Search over 12 crystals of space group Cm for a formation energy of -1.121 eV/atom, within 0.100 eV/atom. Method: WC. Program: SIESTA. One candidate per run.

The table lists the mean atomic mass of all candidates, known beforehand.

```
candidate       mean atomic mass (u)
Al2Ga3InAs5P                   65.29
Mg3Pb3Se2S4                    81.72
Al6SbAs4P                      51.19
Mg3Cd3Se2S4                    58.03
Ga2In2SbAsP2                   78.46
Mg3ZnCd2Te6                    94.06
Lu2AlGaO6                      54.26
Ni3AgSn2Sb                     91.88
Mg2ZnAl3Sb3Te3                 78.58
Ga5InAs5P                      72.42
Y2SiGeO7                       35.50
CrW2MoC4                       70.46
```

Earlier results for crystals of space group Cm show that a higher mean atomic mass mostly goes with a higher formation energy. This guides the choice. Run 1 is Ga5InAs5P. Its formation energy comes out as -0.303 eV/atom. Too high. Next is a crystal with a lower mean atomic mass, Lu2AlGaO6 at 54.26 u. Result: -3.042 eV/atom. A straight line through the last two points meets the target near a mean atomic mass of 67.00 u. Among those left, Al2Ga3InAs5P is nearest with 65.29 u. Its result is -0.356 eV/atom. Linear estimate: a mean atomic mass of about 62.15 u. Nearest remaining candidate: Mg3Cd3Se2S4, with 58.03 u. Result: -1.058 eV/atom. This is the crystal searched for. The search ends.